The aim is to find the strain along [1-100] under uniaxial stress at which PdTe2 (CdI2 type) has a density of 8.362 g/cm³, within 0.004 g/cm³. Method: PBEsol in the unnamed plane-wave code. Runs are possible only at the following settings: -2, -1, 0, +1 and +2 %.

A run at 0 % yields 8.370 g/cm³.

The value so far is too high. Since stretching a crystal usually lowers its density, the next setting is +2 %. It gives 8.330 g/cm³.

The results at 0 % and +2 % bracket the target. At +1 %, between the two, the result is 8.350 g/cm³.

No setting meets the target. 0 % and +1 % are neighbours, and the target lies between their results, but neither is within the tolerance. The closest is 0 %, with 8.370 g/cm³. A straight line between the two results reaches 8.362 g/cm³ at about +0.4 %.

For reference, the runs above are listed here in the order they were done.

```
strain (%)	density (g/cm³)
0	8.370
2	8.330
1	8.350
```